## NaZnHCl2 (Pmmm) and the pressure needed for a target lattice parameter a

To find where the lattice parameter a of NaZnHCl2 (Pmmm) comes to 3.274 Å, within 0.010 Å, we vary the pressure and calculate each setting with PBE in GPAW. Only the settings 0, 5, 10, 15 and 20 GPa are available for calculation.

At 0 GPa, the calculation returns 3.451 Å. The current value is too high. It is known that pressure usually shortens the lattice parameters, so the search shifts to 5 GPa and finds 3.348 Å. Drawing a straight line through the two latest points puts the target near 8.6 GPa. At 10 GPa, the nearest setting we can use, the value is 3.275 Å. This one is within the tolerance, and the search finishes.

The table below lists every run described above, in the order we carried them out.

| pressure (GPa) | a (Å) |
|---|---|
| 0 | 3.451 |
| 5 | 3.348 |
| 10 | 3.275 |